This search varies the share of K replaced by Rb for KF (rock salt). The target density is 3.578 g/cm³, within 0.070 g/cm³. Each run is a calculation with PBEsol in VASP 6.6.1. Only the settings 0, 25, 50, 75 and 100 % can be computed.

Run 1 is at 0 %. It gives 2.578 g/cm³. Run 1 was at an end of the available range. The value was too low. The search continues on the one remaining side. Setting 25 % gives 2.943 g/cm³. The last two runs define a straight line. It meets the target near 68 %. The closest setting is 75 %, which gives 3.616 g/cm³. This is within the tolerance. The search ends.